The question considered here is the biaxial strain in the (001) plane at which AuI (P4_2/ncm) attains a band gap of 1.59 eV, with a tolerance of 0.02 eV. Calculations with PBE+D3(BJ), carried out in VASP 6.6.1, are used to answer it. Calculations are available only at 0, +1.5, +3 and +4.5 %.

Initially, a run is made at +4.5 %. It returns 1.71 eV.

A value that is too high at the very edge of the range leaves only one direction open. Accordingly, +3 % is tried next, with a result of 1.58 eV. This satisfies the tolerance. The search therefore ends, having required two runs in total.